The task is to find the pressure at which KBr (rock salt) has an elastic constant C11 of 71.8 GPa, to within 4.0 GPa. The calculations use PET-OMAD-S in UPET. We can only run the calculation at the following settings: 0, 1.5, 3 and 6 GPa.

Our first calculation is at 1.5 GPa. It gives 53.4 GPa.

Too low. With only one point we do not yet know which way to move, so we run at 3 GPa and get 71.7 GPa. With this, we are within the tolerance of the target, and no further runs are needed.